### Finding the pressure that gives NaNO3 (R-3c) a target lattice parameter c

Problem: find the pressure for which the lattice parameter c of NaNO3 (R-3c) is 15.31 Å, within 0.10 Å. Method: calculations with PBEsol, carried out in VASP. Keep in mind that the crystal can be computed at 0, 2, 4, 6 and 8 GPa only.

The search begins with a run at 6 GPa, which gives 14.87 Å.

It is known that pressure usually shortens the lattice parameters. Since the value so far is too low, this points the search toward 4 GPa, and that setting gives 15.26 Å. This is within the tolerance of the target, so the search ends here.